# Screening crystals that contain zinc for a wanted Young's modulus

The aim is to find which of 13 crystals that contain zinc has a Young's modulus of 95 GPa, within 10 GPa. The Young's modulus is calculated for one candidate at a time with r2SCAN+rVV10 in the unnamed code.

Earlier calculations provide the volume per atom of each candidate, as listed below.

| candidate | structure | volume per atom (Å³) |
|---|---|---|
| ZnHgSeS | P3m1 | 23.9 |
| MgZnSn2O6 | R3 | 11.2 |
| Mg3ZnO4 | R-3m | 9.3 |
| ZnBe3O4 | I-42m | 7.9 |
| MgZnCd2S2O2 | Amm2 | 18.7 |
| ZnCl2 | R-3m | 21.0 |
| Zn3Hg3TeSe3S2 | P31m | 25.3 |
| MgZnCd2O4 | Amm2 | 14.4 |
| Mg3ZnO4 | Cmmm | 9.3 |
| ZrZnF6 | Fm-3m | 16.2 |
| ZnCoTe2 | P-4m2 | 26.2 |
| Mg2Zn3CdSe3S3 | P31m | 22.8 |
| MgZn3Cd2Se3S3 | P31m | 23.2 |

Earlier results for crystals that contain zinc show that those with a larger volume per atom mostly have a lower Young's modulus. This was used to guide the choice of the next candidate.

1. ZnCl2 is calculated first, with a result of 37 GPa.
2. The result is below the target, so we choose a crystal with a smaller volume per atom, namely ZrZnF6 (16.2 Å³). It gives 90 GPa.

The result matches the target of 95 GPa within the tolerance, so this crystal is the one sought.